The task is to find, among 12 crystals that contain niobium, one whose formation energy is -2.86 eV/atom, within 0.10 eV/atom. Candidates are calculated one after another with SCAN in VASP. The table below lists the volume per atom for each candidate, taken from earlier calculations.

```
candidate  structure  volume per atom (Å³)
TaNbP2          Pmm2                  15.7
KLiTaNbO6         R3                  12.5
TiNbSi2        P-6m2                  15.4
TaNb       CsCl type                  17.7
TaNbN2         P-6m2                  10.7
Nb3Sn          Pm-3n                  18.5
NbV        CsCl type                  15.5
LaNbO4          Cmmm                  14.7
TiNbSi2         Pmmm                  15.1
NbP        rock salt                  16.3
KNbO3           Amm2                  13.2
NbVC            P3m1                  12.4
```

Among crystals that contain niobium, a larger volume per atom has mostly gone with a higher formation energy in earlier results, and this guides which candidate we try.

1. First up is KNbO3, which gives -2.73 eV/atom.
2. The value is above the target. A smaller volume per atom is therefore sought, and KLiTaNbO6 (12.5 Å³) is calculated next, giving -2.79 eV/atom.

The result is close enough to -2.86 eV/atom, so we have found the crystal we were after.